### Finding a given density among crystals of space group P4mm

The target is a density of 4.3 g/cm³, within 0.1 g/cm³. The candidates are 9 crystals of space group P4mm. They are calculated one after the other with PBE in GPAW. The following table gives the mean atomic mass, known in advance, for all candidates:

| candidate | mean atomic mass (u) |
|---|---|
| ZnAlPb | 99.85 |
| Al2CuRu | 54.64 |
| Sr2ZrTiO6 | 41.03 |
| PbZrO3 | 69.28 |
| CaTi2PbO6 | 43.90 |
| SrCaTi2O6 | 31.94 |
| Al3NiPtRu | 72.63 |
| Ba2ZrTiO6 | 50.97 |
| Na2Tl2PBr | 94.27 |

Among crystals of space group P4mm, those with a higher mean atomic mass mostly have a higher density. We use this trend to choose the next candidate.

For the first candidate, Al2CuRu, the density is 6.7 g/cm³. Above target. We move to a lower mean atomic mass and calculate SrCaTi2O6, at 31.94 u. This gives 4.3 g/cm³. The result matches the target within the tolerance. The search ends with this crystal after two runs.